## Picking one crystal from crystals of space group P-3m1 by its Debye temperature

Using PBEsol in VASP, candidates from 10 crystals of space group P-3m1 are calculated in turn to find a Debye temperature of 182.3 K, within 20.0 K. Earlier calculations give the mean nearest-neighbour distance of every candidate:

| candidate | mean nearest-neighbour distance (Å) |
|---|---|
| Sc5InN6 | 2.243 |
| Ru3Si2 | 2.419 |
| K2GeF6 | 2.046 |
| In3Ir2 | 2.717 |
| AlIn2As3 | 2.727 |
| Al2InF9 | 1.829 |
| Li2MgAg3 | 2.712 |
| Hf2SeN2 | 2.264 |
| Zn2CdSb2 | 2.780 |
| Li2HfN2 | 2.087 |

Guide for the choice: in earlier results for crystals of space group P-3m1, mean nearest-neighbour distance and Debye temperature mostly move in opposite directions, a larger mean nearest-neighbour distance with a lower Debye temperature.

Li2MgAg3 is calculated first and gives 222.0 K. Since the value is too high, AlIn2As3 is tried next for its larger mean nearest-neighbour distance of 2.727 Å. It gives 238.6 K. For AlIn2As3 the value moved away from the target, against the rule of thumb. The mean nearest-neighbour distance alone does not decide, and the search continues. Since the value is too high, Zn2CdSb2 is tried next for its larger mean nearest-neighbour distance of 2.780 Å. It gives 192.3 K. Close enough to 182.3 K, so this crystal is the one looked for.